## Biaxial strain in the (001) plane and the strain normal to the plane of MgGeSb2 (Pna2_1)

This section determines, by PBEsol calculations in VASP, the biaxial strain in the (001) plane for which the strain normal to the plane of MgGeSb2 (Pna2_1) is 0.7 %, within 0.1 %. Calculations can be carried out only at the following settings: -1, -0.5, +0.5 and +1 %.

The initial run is made at +1 % and gives −0.7 %. At this stage the result was too low. It is known that a crystal that is stretched in a plane usually gets thinner across it. Accordingly, the search moved to −0.5 %, where the calculated value was 0.4 %. A linear estimate from the last two runs places the target near −0.91 %. The closest available setting is −1 %, which gives 0.7 %. As this is within the tolerance of the target value, no further runs were made. The search required three runs.

The runs described above are listed in the following table in the order in which they were carried out.

```
strain (%)  normal strain (%)
1                        −0.7
−0.5                      0.4
−1                        0.7
```